**HfTa2VO8 (C222): lattice parameter b as controlled by pressure**

The question addressed here is what pressure gives HfTa2VO8 (C222) a lattice parameter b of 9.6503 Å, to within 0.0300 Å. Each step is a calculation with MACE-MPA-0, carried out in MACE. The available settings are limited to 0, 3, 6, 9 and 12 GPa.

A first calculation at 0 GPa returns 10.1311 Å. The current value is too high, and pressure usually shortens the lattice parameters. The search therefore continued with 6 GPa, which produced 9.8119 Å.

The last two runs, joined by a straight line, point to about 9.0 GPa. Taking the nearest available setting, 9 GPa, gives 9.6712 Å. The value is accepted, being within the tolerance, and the search ends.